**Searching films with (110) faces for a target ionisation energy**

Which of 8 films with (110) faces has an ionisation energy of 4.65 eV, within 0.05 eV? We calculate the ionisation energy one candidate at a time with PBEsol+D3 in SIESTA. All crystal structures used here come from an earlier relaxation with PBEsol.

From earlier calculations, the band gap of every candidate is already known:

| candidate | crystal structure | film | band gap (eV) |
|---|---|---|---|
| NaLiAl2Se4(110) | C222_1 | 13.2 Å | 2.47 |
| GaSb(110) | – | 9 Å, Sb at the surface | 0.58 |
| Ga2SbAs(110) | – | 9 Å, As at the surface | 0.67 |
| SiC(110) | zinc blende | 4.6 Å, H-capped | 2.58 |
| GaN(110) | zinc blende | 11.1 Å | 1.63 |
| Ga2SbP(110) | – | 9 Å, P at the surface | 0.41 |
| Ga2BiSb(110) | – | 9 Å, Bi at the surface | 0.36 |
| InAgS2(110) | I-42d | 6.2 Å | 1.62 |

Among films with (110) faces, a larger band gap has mostly gone with a higher ionisation energy in earlier results, and the search uses this as a guide.

Starting from GaN(110), the calculated ionisation energy is 5.72 eV.

Above target, so we choose a smaller band gap. Ga2BiSb(110) (0.36 eV) gives 3.94 eV.

A linear estimate based on the last two results gives a band gap of about 0.87 eV. Of the remaining crystals, Ga2SbAs(110) is closest at 0.67 eV, and its result is 4.65 eV.

The search is therefore over: this crystal meets 4.65 eV.